The question is which biaxial strain in its plane gives GaIn3Se4 (single layer) a minimum direct gap of 1.556 eV, within a tolerance of 0.030 eV. Each step is a calculation with PBEsol, carried out in GPAW. Runs are available at 0, +1, +2 and +4 % and at no other settings.

The first run, at 0 %, gives 1.722 eV. The search began at the edge of the range, where the result turned out too high. That narrowed the options to settings on one side only, and the following run, with +1 %, gives 1.542 eV. The result sits close enough to the target to count as a hit, and the search finishes after two runs.